Searching among crystals of space group R-3m for a crystal with a chosen maximum atomic spin moment

Calculations at the LDA level in SIESTA 5.4.2 are used here to find, one by one, which of 11 crystals of space group R-3m has a maximum atomic spin moment of 1.611 μB, within 0.100 μB. All structures come from an earlier relaxation with PBE.

Each candidate's density of states near the Fermi level, taken from earlier calculations, appears in the following table.

| candidate | DOS within 0.2 eV of the Fermi level (states/eV per atom) |
|---|---|
| NiPd | 1.756 |
| GaFe2Ag4Si | 1.218 |
| Fe4Co3 | 1.367 |
| Ni3Ir | 1.915 |
| Ni3Ru | 1.759 |
| Fe3Ni2 | 1.278 |
| NiPt | 1.643 |
| FePd | 0.962 |
| Ti4CrN5 | 0.460 |
| Co3Ir | 1.490 |
| Mn3Cu2O5 | 0.453 |

For crystals of space group R-3m, earlier results indicate that maximum atomic spin moment mostly falls where density of states near the Fermi level is higher. The search uses this to pick candidates.

The first candidate is FePd, with a maximum atomic spin moment of 2.953 μB. Since the result is above the target, Co3Ir is chosen next for its higher density of states near the Fermi level of 1.490 states/eV per atom. Its result is 1.674 μB. Being within the tolerance, this crystal concludes the search.